Which share of Te replaced by S gives Cd2TeSe (R3m) a lattice parameter c of 7.272 Å, within 0.020 Å? Runs with Stillinger-Weber in LAMMPS 22 Jul 2025 are used to find it. Runs are available only at 0, 33.3, 66.7 and 100 %.

Starting at 33.3 %, the calculation gives 7.534 Å.

The value is above the target. The direction is not yet known. A second run at 100 % gives 7.283 Å. This value lies close enough to the target of 7.272 Å. The search is complete.